Sn6SeS5 (Amm2): the pressure that gives a lattice parameter c of 11.10 Å within 0.01 Å is sought. Each run uses PBEsol in GPAW 26.7.0. Runs are possible only at 0, 0.5, 1 and 2 GPa.

First run at 0 GPa gives 11.34 Å. Current result: too high. Because pressure usually shortens the lattice parameters, 0.5 GPa is the setting to try next. The run gives 11.27 Å. A straight line through the last two runs reaches the target near 1.71 GPa. Nearest available setting 2 GPa gives 11.10 Å. This result is close enough to 11.10 Å, and the search ends.